The task here is to find, among 8 crystals with the rock-salt structure, a crystal whose density is 3.492 g/cm³ within 0.200 g/cm³. Each candidate is calculated in turn with PBEsol+D3(BJ)+ATM in GPAW. The table below gives the mean atomic mass of each candidate, which is known beforehand.

| candidate | mean atomic mass (u) |
|---|---|
| SnTe | 123.16 |
| CoO | 37.47 |
| LiCl | 21.20 |
| MgS | 28.18 |
| KCl | 37.27 |
| NaCl | 29.22 |
| KI | 83.00 |
| HfC | 95.25 |

The search is guided by a trend seen in earlier results for crystals with the rock-salt structure, namely that those with a higher mean atomic mass mostly also have a higher density.

We begin with SnTe, whose density comes out at 6.895 g/cm³. To bring the value down, the next candidate is KI, with a lower mean atomic mass, namely 83.00 u. Its result is 3.422 g/cm³. The result agrees with the target within the tolerance, so the search ends with this crystal.